We want the shear strain between [110] and [001] at which BaZrO3 (cubic perovskite) has a minimum direct gap of 3.108 eV, give or take 0.010 eV, and find it with SG4 in VASP 6.6.1. The set of possible runs is fixed: 0, +1.5, +3 and +4.5 %.

Starting at 0 %, the result is 3.373 eV. The first setting tried sits at the edge of the range, and the result was too high. Only settings on one side are left to try. +1.5 % comes next and yields 3.292 eV. A linear estimate from the last two runs gives about +4.9 %. The nearest setting we can use is +4.5 %, and it yields 3.113 eV. The result lies within the tolerance, which ends the search after three runs.